Pressure and the lattice parameter c of AlInO3 (P6_3/mmc)

The runs below seek the pressure at which AlInO3 (P6_3/mmc) has a lattice parameter c of 11.836 Å, within 0.008 Å. All of them were carried out with PET-OMat-S+D3(BJ) in UPET. The settings available for runs are 0, 3, 6 and 9 GPa, and each run uses exactly one of them.

Starting at 0 GPa, the value obtained is 11.951 Å. The value so far was too high, and since pressure usually shortens the lattice parameters, the search moved to 6 GPa, which gave 11.835 Å.

The result falls within the tolerance around the target 11.836 Å, which ended the search after two runs. By interpolation between the calculated points, the value would be exactly 11.836 Å at about 5.95 GPa.